Calculations with HSE06 in VASP, made for one candidate at a time, are used to identify which of 13 crystals that contain potassium has a band gap of 4.86 eV, within 0.10 eV. The crystal structures were relaxed beforehand with PBEsol. Each candidate's mean atomic mass, known beforehand, is given in the following table.

```
candidate                 mean atomic mass (u)
KCdSb (P4/nmm)                            91.1
KGdTe2 (R-3m)                            112.9
KLaHfTiO6 (Pm)                            50.0
K4ZnCd3O6 (P1)                            46.8
CsK3Se5S (P1)                             67.7
KCuO (I4/mmm)                             39.5
K3LiGe4 (Pnma)                            51.8
K3NaTe2O6 (P-3)                           41.0
KNbO3 (cubic perovskite)                  36.0
KLaTi2O6 (Amm2)                           37.0
KLi4NbO5 (P-1)                            21.8
K2LuCuI6 (Fm-3m)                         107.8
K2MnF4 (I4/mmm)                           29.9
```

Among crystals that contain potassium, a higher mean atomic mass has mostly gone with a smaller band gap in earlier results. The choice of candidate follows this.

Calculation begins with CsK3Se5S, which gives 1.68 eV. Since the result falls short of the target, the next candidate is K2MnF4, with a lower mean atomic mass of 29.9 u. Its result is 4.83 eV. That crystal meets the target of 4.86 eV, and the search stops here.